**Biaxial strain in the (10-10) plane needed to reach a target volume per atom for BaO (NiAs type)**

At which biaxial strain in the (10-10) plane does the volume per atom of BaO (NiAs type) reach 19.06 Å³, within 0.03 Å³? Calculations with LDA in SIESTA answer this. Runs are possible only at -3, -2, -1 and 0 %.

Starting at 0 % yields 19.48 Å³. It is known that stretching a crystal usually gives it more volume. With the current value too high, that points to -2 %, and the run there gives 19.06 Å³. The target of 19.06 Å³ is met within the tolerance, and the search is complete after two runs.